We have 10 crystals of space group P-6m2, and we want the one whose density of states near the Fermi level comes to 0.27 states/eV per atom, give or take 0.03 states/eV per atom. Each candidate gets its own r2SCAN+D3(BJ) calculation in VASP 6.6.1. Here is the volume per atom for each candidate, known from earlier calculations:

\begin{tabular}{lr}
\hline
candidate & volume per atom (Å³) \\
\hline
TaReTe2S2 & 21.133 \\
NbGaTe2Se2 & 23.951 \\
Ti2WS6 & 19.129 \\
GaAgSeS & 24.226 \\
ReMoTe2S2 & 21.613 \\
ReSeS & 19.262 \\
GaBSbN & 18.922 \\
YNbTe2Se2 & 27.367 \\
TiTaTe2S2 & 22.775 \\
NbAlTe2Se2 & 23.990 \\
\hline
\end{tabular}

We can use a trend from earlier results: among crystals of space group P-6m2, the volume per atom and the density of states near the Fermi level mostly rise together. So when the density of states near the Fermi level should be higher, we pick a candidate whose volume per atom is larger. Our first choice is YNbTe2Se2, and we get 0.90 states/eV per atom. The result exceeds the target. The next choice, TiTaTe2S2, has a smaller volume per atom of 22.775 Å³ and gives 0.69 states/eV per atom. The result exceeds the target, so a smaller volume per atom is needed. Ti2WS6 has 19.129 Å³ and gives 0.28 states/eV per atom. That matches the target of 0.27 states/eV per atom, and we can stop after three runs.